Matching a target Debye temperature within a set of crystals of three elements

Which of 14 crystals of three elements has a Debye temperature of 485.39 K, within 20.00 K? We calculate the Debye temperature with PET-OMat-S in UPET, one candidate at a time.

Here is the mean nearest-neighbour distance for each candidate, taken from earlier calculations.

| candidate | mean nearest-neighbour distance (Å) |
|---|---|
| FeNi2Pt2 (Imm2) | 2.496 |
| Ti5VC6 (C2/m) | 2.136 |
| Zr5HfN8 (R-3m) | 2.136 |
| Ir4SiGe (R-3m) | 2.449 |
| Mn2HgPb (P4/mmm) | 2.930 |
| Ni2Cu2Rh (I4/mmm) | 2.501 |
| Hf3VO8 (Pmmm) | 2.142 |
| Fe6CoPd (Amm2) | 2.480 |
| Ni2AgIr3 (P3m1) | 2.589 |
| Pb5TeSe4 (R-3m) | 3.132 |
| MoSe2O9 (Cmmm) | 1.832 |
| Na4HgSb2 (R-3m) | 3.002 |
| VWC (Pna2_1) | 2.045 |
| Sc3PbB (Pm-3m) | 2.536 |

Earlier results for crystals of three elements give a useful rule. A larger mean nearest-neighbour distance mostly comes with a lower Debye temperature. So the mean nearest-neighbour distance guides the choice.

We calculate Fe6CoPd first. It gives 419.63 K. The result is below the target. Next: a crystal with a smaller mean nearest-neighbour distance, namely Ir4SiGe (2.449 Å). Result: 203.18 K. For Ir4SiGe, the value moved the wrong way. The mean nearest-neighbour distance alone does not decide the result. We continue. Since the result is too low, we choose a crystal with a smaller mean nearest-neighbour distance. This is VWC, at 2.045 Å. Its result is 500.23 K. The result is within the tolerance of the target. We have found the crystal.